GaInSeS (P3m1): finding the number of layers that gives a chosen minimum direct gap

At what number of layers does the minimum direct gap of GaInSeS (P3m1) reach 2.165 eV, within 0.030 eV? Calculations with HSE06@PBE in GPAW answer this question. A separate relaxation with PBE+D3(BJ) supplied the crystal structures. Only the settings 1, 2, 3 and 4 layers can be computed.

A first calculation at 3 layers gives 1.672 eV. The result lies below the target. A single run cannot reveal the trend, so the next run is at 2 layers. The value there is 1.952 eV. The value moved toward the target without reaching it. We therefore go on to 1 layer, which yields 2.169 eV. This value is close enough to the target of 2.165 eV. No further run is needed.

The following table gathers the runs just described. Their order is the order of execution.

| layers | minimum direct gap (eV) |
|---|---|
| 3 | 1.672 |
| 2 | 1.952 |
| 1 | 2.169 |